**Finding the pressure at which SiAsCl (Ima2) reaches a target lattice parameter b**

The goal is a lattice parameter b of 9.53 Å for SiAsCl (Ima2), within 0.02 Å, by adjusting the pressure. The runs below were done with PBE+D3(BJ) in VASP. Of all the settings one might want, only 0, 0.5, 1 and 1.5 GPa can actually be computed.

The first run, at 0.5 GPa, gives 9.36 Å. The value so far is too low. Since pressure usually shortens the lattice parameters, the next setting to try is 0 GPa, which gives 9.52 Å. This result is close enough to 9.53 Å, and the search ends after two runs.